# On the choice of biaxial strain in the (110) plane for a given in-plane stress of MnFeCo6 (P4/mmm)

At what biaxial strain in the (110) plane does MnFeCo6 (P4/mmm) attain an in-plane stress of 4.1 GPa, to within 0.4 GPa? Calculations with SevenNet-0 in SevenNet are used to answer this. Within this study, a crystal can be evaluated at -1.6, -0.8, +0.8 and +1.6 % only.

The search begins at −1.6 %, where the result is −4.1 GPa. So far the value is too low. It is known that more stretching needs more tensile stress. The search therefore moves to −0.8 %, and the result is −2.1 GPa. The last two results, joined by a straight line, point to about +1.68 %. Calculation at the nearest available setting, +1.6 %, returns 4.4 GPa. With this result inside the tolerance, the search is complete after three runs.